### Finding the right share of Si replaced by Sn for a chosen lattice parameter a in SiSeS (P1)

At which share of Si replaced by Sn does the lattice parameter a of SiSeS (P1) reach 6.19 Å, within 0.03 Å? Calculations with PBEsol in VASP 6.6.1 can answer this. Runs were possible at a fixed set of settings only. These were 0, 25, 50, 75 and 100 %.

At 25 %, the calculation gives 6.05 Å. The result is below the target. We need a second point to learn the direction. At 0 %, we get 5.91 Å.

A linear estimate from the last two results points to about 50 %. We run the closest setting, 50 %, and get 6.20 Å. That meets the target of 6.19 Å, so the search is over.